# Matching a target Fermi velocity within a set of crystals of space group R3m

Calculations with r2SCAN+rVV10, performed in VASP for one candidate at a time, are used to find which of 9 crystals of space group R3m has a Fermi velocity of 7.4 ×10⁵ m/s to within 0.1 ×10⁵ m/s. The geometries were taken from an earlier relaxation with PBE+D3(BJ).

As a basis for the selection, the table lists the previously known mean atomic mass of each candidate.

```
candidate  mean atomic mass (u)
VSiBC                        25
CdGeP2                       62
NiPtTe2                     127
ScCuAsCl                     55
NiPtS2                       79
AlAuBrN                      79
VGeBC                        37
VSnBC                        48
NiPtSe2                     103
```

Among crystals of space group R3m, a higher mean atomic mass has in earlier results mostly gone with a higher Fermi velocity, and the selection is guided accordingly.

The first candidate is VSnBC, with a calculated Fermi velocity of 2.4 ×10⁵ m/s. This is too low, so a crystal with a higher mean atomic mass is taken next. The choice is NiPtTe2, with a mean atomic mass of 127 u, and it gives 7.4 ×10⁵ m/s. The search among the crystals is therefore complete, with this crystal meeting the target of 7.4 ×10⁵ m/s.